### On the biaxial strain in the (001) plane required for a given density of ZnCd2Se3 (I-4m2)

The question considered here is which biaxial strain in the (001) plane gives ZnCd2Se3 (I-4m2) a density of 5.571 g/cm³, to within 0.006 g/cm³. It is answered with MACE-MPA-0+D3(BJ) calculations carried out in MACE 0.3.16. The set of settings at which calculations were possible is limited to -3, -2, -1 and 0 %.

At 0 %, the initial run yields 5.457 g/cm³. Given that the present result is too low, and given that stretching a crystal usually lowers its density, the appropriate next setting is −2 %. It gives 5.529 g/cm³. The last two results, joined by a straight line, indicate a setting of about −3.2 %. The next run uses the closest available value, −3 %, and gives 5.572 g/cm³. The result is therefore within the tolerance, and the search concludes.